Goal: find which of 9 crystals of two elements comes to a minimum direct gap of 2.1 eV, within 0.2 eV. I ran LAK in VASP 6.6.1, one candidate after another.

The candidates, with their known mean atomic mass:

```
candidate	structure	mean atomic mass (u)
Si3Ge5	Cm	56
BN	zinc blende	12
Lu2O3	P6/mmm	80
MgS	wurtzite	28
MgTe	zinc blende	76
InAs	zinc blende	95
ZnTe	P6_422	96
OsAs2	Pnnm	113
SnO2	P3_221	50
```

In earlier results for crystals of two elements, the minimum direct gap is mostly smaller when the mean atomic mass is higher. This trend guides the choice.

The search starts at MgTe, whose minimum direct gap is 3.2 eV. To bring the value down I chose InAs, with a higher mean atomic mass (95 u). It gives 0.2 eV. From a linear estimate over the last two runs, the mean atomic mass should be about 83 u. The closest remaining candidate is Lu2O3 at 80 u, which gives 2.7 eV. After three runs, the search ends without a match. Going by the results so far and the rule I used to pick candidates, the crystal I am after should have a mean atomic mass between 80 u and 95 u, but none of the untried candidates falls in that range. The closest I got was Lu2O3, at 2.7 eV.